Effect of biaxial strain in the (11-20) plane on the density of Zr5Al2C3 (R-3m)

The search determines the biaxial strain in the (11-20) plane at which the density of Zr5Al2C3 (R-3m) reaches 5.610 g/cm³ to within 0.010 g/cm³, using PET-MAD-S 1.6 calculations in UPET. The runs are restricted to -1.6, -0.8, 0, +0.8 and +1.6 %.

The search starts at +0.8 %, with 5.404 g/cm³.

With the current value too low, the search moves to -0.8 %, because stretching a crystal usually lowers its density. This setting gives 5.539 g/cm³.

A linear estimate places the target at about -1.64 %. The run at the nearest setting, -1.6 %, yields 5.606 g/cm³.

As this lies within the tolerance, no further runs are needed. The search took three runs.